This search looks for the strain along [001] under uniaxial stress that brings the density of CoNiCu2 (Imm2) to 8.77 g/cm³, with a tolerance of 0.01 g/cm³, using EAM calculations run in LAMMPS 22 Jul 2025. The calculations are restricted to the following settings: -1.5, 0, +1.5 and +3 %.

At 0 %, the starting point, the result is 8.83 g/cm³. With the value too high, the choice of the next setting follows from the fact that stretching a crystal usually lowers its density. Accordingly, +1.5 % is tried next, and it yields 8.77 g/cm³. This lies within the tolerance, which completes the search.